## A wanted band gap among crystals of space group P3_221 that contain oxygen

Among 9 crystals of space group P3_221 that contain oxygen, the one with a band gap of 5.471 eV, within 0.100 eV, is sought. The band gap is calculated for one candidate at a time, with PBEsol in VASP 6.6.1.

Values of volume per atom from earlier calculations are available for all candidates. They are shown here.

\begin{tabular}{lr}
\hline
candidate & volume per atom (Å³) \\
\hline
AlNO4 & 9.8 \\
AlBiO4 & 15.3 \\
AlPO4 & 13.2 \\
AlAsO4 & 13.9 \\
AlSbO4 & 15.3 \\
CO2 & 7.2 \\
SiO2 & 12.9 \\
TiO2 & 19.7 \\
HfO2 & 24.3 \\
\hline
\end{tabular}

Among crystals of space group P3_221 that contain oxygen, a larger volume per atom has mostly been found together with a smaller band gap. The choice of candidates is guided by this. The first choice is HfO2, with a result of 4.536 eV. This is too low. So a crystal with a smaller volume per atom is taken next: AlBiO4, with 15.3 Å³. It gives 1.189 eV. The rule of thumb fails for AlBiO4. Its result lies further from the target. The volume per atom alone is not enough. The search proceeds. Since the value is too low, the next candidate should have a smaller volume per atom. We choose CO2 (7.2 Å³), which gives 6.077 eV. The target is placed at a volume per atom of about 8.2 Å³ by a straight line. The nearest candidate left is AlNO4, with 9.8 Å³. It gives 5.514 eV. The target of 5.471 eV is met by this crystal. The search stops here.